We have 13 crystals of space group P4mm. We want one whose basal-plane phonon-limited resistivity at 300 K is 11.7 μΩ cm, give or take 1.0 μΩ cm. The basal-plane phonon-limited resistivity at 300 K comes from PBEsol calculations in the unnamed code, one crystal after another. Each candidate's Drude plasma energy has been calculated before. The values are listed below.

```
candidate,Drude plasma energy (eV)
TiCuRuW,3.7
NiRuSi2,3.2
Al3NiPtRh,5.4
NbPtIrRu,5.4
Al3NiCuPt,6.3
Al3NiRhRu,4.4
WMoSi3Ge,2.5
Al3CoNiRu,4.1
TaAl3Ru2,2.9
NbAlCuAg,4.9
Al3PtRhRu,4.3
Pt2SiGe,4.6
TiAlNiRu,3.6
```

For crystals of space group P4mm, a higher Drude plasma energy mostly means a lower basal-plane phonon-limited resistivity at 300 K. We use this to choose the next candidate.

The search begins with Al3NiPtRh, which gives 13.4 μΩ cm. Too high. We move to a higher Drude plasma energy and pick Al3NiCuPt, whose Drude plasma energy is 6.3 eV. This gives 11.2 μΩ cm. So the search ends with this crystal, close enough to 11.7 μΩ cm.